Which of 9 crystals of space group P6_3/mmc that contain palladium has an elastic constant C12 of 133.2 GPa, within 10.0 GPa? I calculated the elastic constant C12 for one candidate at a time, using MACE-MPA-0 in MACE.

Earlier calculations already give the formation energy of every candidate. They are listed below.

```
candidate  formation energy (eV/atom)
LaZnPd2                         -0.77
CoPdGe                          -0.12
ThPd3                           -0.95
ThHfPd6                         -0.87
BaLiPdH3                        -0.47
BaPdSe3                         -0.93
PdRuGe                          -0.13
PdIrGe                          -0.09
EuPdSb                          -0.95
```

The choice of candidates rests on earlier results for crystals of space group P6_3/mmc that contain palladium: those with a higher formation energy mostly have a higher elastic constant C12. EuPdSb comes first. The calculation gives 88.8 GPa. The result is below the target, so I took ThHfPd6, with a higher formation energy of -0.87 eV/atom. It gives 128.8 GPa. This is the crystal in question. The search is finished after two runs.